For Mo2TeSeS2 (P3m1), the biaxial strain in the (0001) plane is sought at which the volume per atom comes to 18.5 Å³ (within 0.1 Å³). The runs use LDA in VASP. Only the settings -2.4, -1.2, 0, +1.2 and +2.4 % are available for runs.

Starting at +2.4 %, the result is 19.9 Å³. +1.2 % is chosen next, because the value is too high and stretching a crystal usually gives it more volume. It gives 19.6 Å³. The last two runs give a linear estimate of about −3.2 %. At −2.4 %, the nearest available setting, the result is 18.5 Å³. This lies within the tolerance of the target, so no further run is needed. Total: three runs.